Which of 13 crystals of three elements has a band gap of 0.57 eV, give or take 0.10 eV? To answer this, we calculate the band gap of one candidate after another, using LDA in GPAW. Before these calculations, all structures were relaxed with a different method, r2SCAN. For each candidate we already know the mean atomic mass, as listed below.

<table>
<tr><th>candidate</th><th>structure</th><th>mean atomic mass (u)</th></tr>
<tr><td>Cu4AgSn</td><td>C2</td><td>80.1</td></tr>
<tr><td>AlIn3N4</td><td>P-43m</td><td>53.4</td></tr>
<tr><td>AlGaO3</td><td>Pnma</td><td>28.9</td></tr>
<tr><td>CdSnP2</td><td>P-4m2</td><td>73.3</td></tr>
<tr><td>Ti3WSi4</td><td>Pmm2</td><td>55.0</td></tr>
<tr><td>Ga6AsP5</td><td>C222</td><td>54.0</td></tr>
<tr><td>Nb6InPt</td><td>P-4m2</td><td>108.4</td></tr>
<tr><td>Sc2GeS4</td><td>I-4m2</td><td>41.5</td></tr>
<tr><td>Ba2PbO4</td><td>Pbam</td><td>78.0</td></tr>
<tr><td>ZrSeO</td><td>P4/nmm</td><td>62.1</td></tr>
<tr><td>Al2SiO5</td><td>P-1</td><td>20.3</td></tr>
<tr><td>MnCdS2</td><td>Cm</td><td>57.9</td></tr>
<tr><td>Ni3IrSi4</td><td>Pm</td><td>60.1</td></tr>
</table>

We can guide the search with a trend seen in earlier results for crystals of three elements: where the mean atomic mass is higher, the band gap is mostly smaller.

We start with Ni3IrSi4, whose band gap comes out as 0.00 eV.

Because the value is below the target, we look for a lower mean atomic mass and take AlIn3N4 (53.4 u). Its result is 0.51 eV.

With this result the search is over, because this crystal is the one being sought.